Which of 16 crystals of space group P3m1 that contain antimony has a mean nearest-neighbour distance of 2.607 Å, within 0.030 Å? To find out, the mean nearest-neighbour distance is calculated with PET-OMat-S in UPET, one candidate at a time. The following table gives the known mean atomic mass for every candidate.

\begin{tabular}{lr}
\hline
candidate & mean atomic mass (u) \\
\hline
AlIn2Sb2N & 86 \\
B3Sb2P & 51 \\
Ga2InSbAs2 & 88 \\
AlGa5SbN5 & 47 \\
Ga8Sb3As4N & 77 \\
Mn3PtRu2Sb3 & 103 \\
Al4SbAsN2 & 42 \\
ScIn4SbAs5N & 85 \\
Al5InSb6 & 82 \\
Al8Sb3As4N & 56 \\
B8Sb3As4N & 48 \\
InTlSbN & 114 \\
In3Sb2N & 100 \\
AlGa5Sb6 & 92 \\
NiCuSbAs & 80 \\
Ga4In8Sb10PN & 103 \\
\hline
\end{tabular}

In earlier calculations on crystals of space group P3m1 that contain antimony, a higher mean atomic mass has mostly been accompanied by a larger mean nearest-neighbour distance, which gives the search a sensible direction. The calculation begins with AlGa5Sb6 and returns 2.690 Å. Being too high, the result points towards a lower mean atomic mass, so ScIn4SbAs5N is tried next. Its mean atomic mass is 85 u, and it yields 2.557 Å. A straight line through the last two results puts the target at a mean atomic mass of about 88 u. Of the crystals left, Ga2InSbAs2 comes closest with 88 u, and it gives 2.586 Å. This is within the tolerance of the target value, so this crystal is the answer.